Goal: find which of 8 crystals with the Heusler structure has a Debye temperature of 408.9 K, within 8.0 K. We calculate the Debye temperature one candidate at a time with PET-OMat-S in UPET 0.3.1.

The volumes per atom of the candidates come from earlier calculations and are listed below.

```
candidate  volume per atom (Å³)
VAlFe2                   11.586
TaFeRu2                  14.719
NbWMo2                   16.406
TiMnCo2                  12.496
TiMnRh2                  14.484
ScTaRu2                  16.112
LiIn2Rh                  17.371
AlCuRu2                  13.290
```

For crystals with the Heusler structure, earlier results link a larger volume per atom to a lower Debye temperature in most cases. That guides which candidate comes next.

1. The calculation for LiIn2Rh, our first pick, gives 252.9 K.
2. We need a higher value and turn to TiMnRh2, with a smaller volume per atom of 14.484 Å³. It returns 294.2 K.
3. Too low. We pick TiMnCo2 with a smaller volume per atom of 12.496 Å³ and obtain 488.7 K.
4. We fit a straight line to the last two results and find a volume per atom of about 13.312 Å³. Among the rest, AlCuRu2 (13.290 Å³) is nearest. It gives 404.2 K.

This crystal is the one the search looks for, so it stops here.